Which pressure gives Na (bcc) a product of resistivity and mean free path of 14.15 ×10⁻¹⁶ Ω m², within 0.20 ×10⁻¹⁶ Ω m²? Runs with PBE in Quantum ESPRESSO settle it. Runs are possible only at the following settings: 0, 2, 4 and 6 GPa.

Starting at 2 GPa gives 12.52 ×10⁻¹⁶ Ω m².

The result is too low, and a single run cannot tell which way to move. At 0 GPa it is 14.25 ×10⁻¹⁶ Ω m².

This meets the target of 14.15 ×10⁻¹⁶ Ω m² within the tolerance, and the search ends after two runs.

Between the runs, the target of 14.15 ×10⁻¹⁶ Ω m² lies at about 0.12 GPa.